Using HSE06@PBE in GPAW, we calculate the minimum direct gap of 10 crystals of three elements one after the other until one reaches 1.381 eV within 0.100 eV. The geometries rest on r2SCAN, with which we relax each crystal before the calculations reported here.

The table below gives the known mean atomic mass of each candidate.

| candidate | structure | mean atomic mass (u) |
|---|---|---|
| RbInS2 | I4/mcm | 66.1 |
| AlIn2As3 | Imm2 | 80.2 |
| Cs3HF2 | Immm | 73.0 |
| BaSi6N8 | Imm2 | 27.9 |
| CaLiBr3 | cubic perovskite | 57.3 |
| GaInO3 | R-3 | 46.5 |
| LiInTe2 | I-42d | 94.2 |
| Ba3WO6 | Fm-3m | 69.2 |
| RbSbF6 | R-3 | 40.2 |
| GaAgSe2 | I-42d | 83.9 |

The choice of the next candidate follows a trend seen in earlier results for crystals of three elements: a higher mean atomic mass mostly comes with a smaller minimum direct gap. The first candidate is RbInS2, and its minimum direct gap comes out as 3.164 eV. Too high a value calls for a higher mean atomic mass. With 83.9 u, GaAgSe2 fits, and its calculation yields 1.312 eV. This crystal matches the target 1.381 eV and ends the search after two runs.